A crystal with the chosen volume per atom among crystals that contain beryllium

Among 15 crystals that contain beryllium, which one reaches a volume per atom of 9.67 Å³, to within 0.60 Å³? Candidates are calculated one by one with PBE in VASP 6.6.1.

The mean atomic mass of each candidate is already known and is listed below.

| candidate | mean atomic mass (u) |
|---|---|
| Be2CdO3 (P3m1) | 29.74 |
| ZnBe3Te4 (P1) | 75.35 |
| YBe2Al2Au (P4/mmm) | 59.64 |
| NaBe4 (Pm-3m) | 11.81 |
| Hf3Be (I4/mmm) | 136.12 |
| La2BeSe4 (R3m) | 86.10 |
| Be2Al5 (P4/mmm) | 21.85 |
| BeCdS4 (P2/m) | 41.61 |
| BeSn2C2 (P-3m1) | 54.09 |
| ErBe (NiAs type) | 88.14 |
| NaBe2 (cubic Laves) | 13.67 |
| BeCd3S2 (P6/mmm) | 68.39 |
| Be4Mo (P4/mmm) | 26.40 |
| BeSn2S3 (Cmmm) | 57.10 |
| NaBeF3 (Pmc2_1) | 17.80 |

For crystals that contain beryllium, earlier results suggest that a higher mean atomic mass mostly goes with a larger volume per atom, and the choice of candidates follows this.

Starting with BeSn2C2, the volume per atom is 16.56 Å³.

Since the value is too high, a lower mean atomic mass is needed. Be4Mo has 26.40 u and gives 9.35 Å³.

So this is the crystal that fits the target of 9.67 Å³. The search ends after two runs.